The task is to find, among 11 crystals of space group P3m1 that contain sulfur, one with a density of 3.21 g/cm³, give or take 0.20 g/cm³. Each candidate is calculated in turn with rVV10 in VASP.

For every candidate, the mean atomic mass is already known:

```
candidate,mean atomic mass (u)
HfTeS,112.7
GeBi3SbS7,87.1
V3WTe4S4,81.3
ScGaGe2S5,46.7
SnSeS,76.6
ZrSnSeS3,64.2
AlBCS,20.5
MoSnSe3S,80.6
Pt4Se3SO4,92.8
Re3WTe4S4,115.1
Al4TeSeS2,47.3
```

The choice of candidates draws on a trend seen in crystals of space group P3m1 that contain sulfur. There, a higher mean atomic mass mostly goes with a higher density.

1. We start with SnSeS. The calculation gives 5.02 g/cm³.
2. The result is too high. The next pick is Al4TeSeS2, with a lower mean atomic mass of 47.3 u. It returns 3.09 g/cm³.

It lies within the tolerance, so this is the crystal that was sought. The search took two runs.